We want the biaxial strain in the (110) plane at which ScVO4 (I4_1/amd) has a volume per atom of 12.52 Å³, to within 0.03 Å³. The runs use MACE-MPA-0 in MACE. The available settings are -3, -1.5, 0, +1.5 and +3 %. There are no runs at any other setting.

Starting point: 0 %, which gives 12.25 Å³.

Current value: too low. The physics says that stretching a crystal usually gives it more volume, so the next setting is +1.5 %, and it yields 12.40 Å³.

A linear estimate from the last two runs gives about +2.7 %. The closest available setting is +3 %, and it gives 12.54 Å³.

That is close enough to 12.52 Å³, within the tolerance, so the search ends after three runs.

All runs so far, in the sequence in which they were made, are collected below.

\begin{tabular}{lr}
\hline
strain (\%) & volume per atom (Å³) \\
\hline
0 & 12.25 \\
1.5 & 12.40 \\
3 & 12.54 \\
\hline
\end{tabular}